This search looks for the biaxial strain in the (001) plane at which the band gap of GaN (zinc blende) hits 1.38 eV to within 0.02 eV, using PBE+D3(BJ)-ATM as implemented in the unnamed plane-wave code. The setup allows runs at -2.4, -1.2, 0, +1.2 and +2.4 % and at nothing in between.

A first calculation at 0 % yields 1.65 eV. That is too high, and a single run does not tell us which way to go, so we make a second run at −2.4 %. It gives 1.71 eV. Since the last step took us further off, the next setting is +2.4 %, on the opposite side. It yields 1.37 eV. This is close enough to the target of 1.38 eV, and the search stops after three runs. By interpolation between the runs, 1.38 eV exactly corresponds to about +2.31 %.